### Searching crystals of four elements for a given formation energy

Here the question is which of 11 crystals of four elements has a formation energy of -3.14 eV/atom, within 0.10 eV/atom. To answer it, I calculate the formation energy with PBEsol in GPAW, one crystal at a time. The table below gives the mean atomic mass of each candidate, which is known in advance.

| candidate | structure | mean atomic mass (u) |
|---|---|---|
| MgTiIn2O6 | P4/mmm | 39.8 |
| Lu5YAl2N2 | I4/mmm | 104.6 |
| LaMgScO4 | Aem2 | 38.9 |
| CaZrAl2O6 | Imm2 | 28.1 |
| ZrHfN2F2 | P-4m2 | 56.0 |
| LiAuAsCl | Pmmn | 78.6 |
| Fe3Co2Ni6Pd | Pm | 62.0 |
| Ga2InSb2As | P3m1 | 95.5 |
| In4GeSb2Te | I-42m | 112.9 |
| TaNbCN | R3m | 75.0 |
| TaCoNi3Ge | P3m1 | 81.4 |

Earlier results for crystals of four elements show that those with a higher mean atomic mass mostly have a higher formation energy. I use this to guide my choice.

First I calculate TaNbCN, which gives -0.94 eV/atom. Too high, so the next candidate should have a lower mean atomic mass. I pick CaZrAl2O6, with 28.1 u, which gives -3.16 eV/atom. This crystal meets the requirement, so no further candidates need to be checked.